Calculations with PBE, run in CP2K, are used here to find which of 13 crystals of four elements has a band gap of 4.79 eV, within a tolerance of 0.20 eV, testing one candidate at a time. The crystal structures used here had been relaxed beforehand with a different method, r2SCAN. The following table shows the mean atomic mass of each candidate, a property available before the search begins.

```
candidate            mean atomic mass (u)
AlGaIn2S6 (P1)                       51.9
ScTaRu2Si2 (Pmn2_1)                  80.7
Zr2Ru3MoSi3 (Amm2)                   74.0
TaW2Mo3C6 (P3m1)                     75.7
AlAgSeS (R3m)                        61.5
Ca2TiPbO6 (Amm2)                     43.1
Ga2InBN4 (P3m1)                      40.1
LuYAl2O6 (I-42m)                     41.4
Ca2NbBiO6 (Amm2)                     47.8
GaInBN3 (P3m1)                       39.6
Y2ZrSiO7 (Cm)                        37.2
WMo2TeO12 (P4)                       43.5
ZrHf3TiN5 (Imm2)                     74.5
```

Among crystals of four elements, a higher mean atomic mass has mostly gone together with a smaller band gap in earlier results, and the search makes use of this.

For GaInBN3, tried first, the band gap is 1.00 eV. Too low, so we move to a lower mean atomic mass. The choice is Y2ZrSiO7, whose mean atomic mass is 37.2 u, and its result is 4.71 eV. With this, the target of 4.79 eV is met within the tolerance, and the search among the crystals is over.